A search of crystals of space group P312 for a chosen minimum direct gap

The aim is to identify, among 10 crystals of space group P312, a crystal with a minimum direct gap of 0.7 eV within 0.1 eV, calculating the minimum direct gap of one candidate after another with r2SCAN in GPAW 26.7.0.

Values of the mean nearest-neighbour distance from earlier calculations are available for all candidates and are shown below.

```
candidate  mean nearest-neighbour distance (Å)
CaTiMoO6                                 1.968
CdMoSiO6                                 1.862
HfCdMoO6                                 1.980
CdSnPbCl6                                2.702
CdMoSnO6                                 1.982
SiGeO4                                   1.649
SrGeTeO6                                 1.977
HfGeO4                                   1.787
ZnSnPbCl6                                2.572
SrGeTeS6                                 2.464
```

Within crystals of space group P312, previous results suggest that a larger mean nearest-neighbour distance usually comes with a smaller minimum direct gap, so the mean nearest-neighbour distance serves as a guide.

First to be calculated is CdMoSiO6, which comes out at 2.5 eV. To bring the result down, a crystal with a larger mean nearest-neighbour distance is needed, and SrGeTeS6, with a mean nearest-neighbour distance of 2.464 Å, gives 0.7 eV. This result lies within the tolerance, and the crystal is the one sought.